We searched for the biaxial strain in the (001) plane at which Cu (fcc) had a volume per atom of 11.63 Å³, allowing a deviation of 0.01 Å³. All runs used EAM in LAMMPS. We restricted ourselves to -2.4, -1.6, -0.8 and 0 %, because no calculations could be carried out at any other setting.

Our first run was at −0.8 %. It gave 11.76 Å³.

We were too high at this stage. Since stretching a crystal usually gives it more volume, we moved to −2.4 %, on the side that should correct this. That run gave 11.63 Å³.

That was close enough, and the search ended here.